## Which of the crystals that contain phosphorus has the required volume per atom

The problem is to find which of 15 crystals that contain phosphorus has a volume per atom of 11.43 Å³, within 0.70 Å³. The volume per atom is calculated with revTPSS in VASP 6.6.1, for one candidate at a time. We have at our disposal the mean atomic mass of each candidate, listed in the table below.

| candidate | mean atomic mass (u) |
|---|---|
| Al4AsP3 (Amm2) | 34.5 |
| In2SbP (P-4m2) | 95.6 |
| Na3P (ReO3 type) | 25.0 |
| InP (wurtzite) | 72.9 |
| BeBi3PS4 (P-43m) | 88.4 |
| AlIn4SbAs5P (Cm) | 84.5 |
| GaB3P4 (P-43m) | 28.3 |
| Ga2SbP (P-4m2) | 73.0 |
| Sc3BePS4 (P-43m) | 33.7 |
| Al3In2As3P2 (Imm2) | 59.7 |
| Ga6In2SbAsP6 (P1) | 64.4 |
| SiP2O7 (P6_3/m) | 20.2 |
| AlInP2 (R3m) | 50.9 |
| LiCo6P4 (P-6m2) | 44.0 |
| SrZn2P2 (P-3m1) | 56.1 |

Since earlier results for crystals that contain phosphorus show that a higher mean atomic mass mostly accompanies a larger volume per atom, we let the mean atomic mass guide the choice.

1. We begin with AlIn4SbAs5P, for which the calculation gives 27.71 Å³.
2. Too high a value calls for a lower mean atomic mass. The next candidate is Sc3BePS4, at 33.7 u, and it yields 19.59 Å³.
3. The result exceeds the target. We therefore turn to SiP2O7, whose mean atomic mass is lower at 20.2 u, and obtain 11.78 Å³.

This crystal is therefore the one sought, and the search ends here.